# Finding the biaxial strain in the (11-20) plane that gives LiTaO3 (R3c) a chosen volume per atom

The aim is to find the biaxial strain in the (11-20) plane at which the volume per atom of LiTaO3 (R3c) reaches 10.177 Å³, within 0.040 Å³. Calculations with PBEsol in VASP 6.6.1 answer this. Each calculation must use one of the settings -2.4, -1.2, 0, +1.2 and +2.4 %. Settings outside this list are not available.

The initial setting is 0 %. It gives 10.526 Å³. The last result was too high. The correction follows from the fact that stretching a crystal usually gives it more volume. The next run was made at −2.4 %. This gave 10.167 Å³.

This value is within the tolerance. The search ends after two runs. The setting for exactly 10.177 Å³, interpolated between the runs, is about −2.33 %.